Runs with PET-OMat-S in UPET are used to pin down the strain along [0001] under uniaxial stress at which the mean nearest-neighbour distance of CuAu2Sn3 (P-3m1) equals 2.740 Å, to within 0.001 Å. We can run at -0.75, 0, +0.75 and +1.5 % and at no other settings.

The first run, at 0 %, gives 2.749 Å.

Current result too high. Physically, stretching a crystal usually moves its atoms apart. That points towards -0.75 %, which returns 2.740 Å. Inside the tolerance, so no further runs are needed. Two runs in all.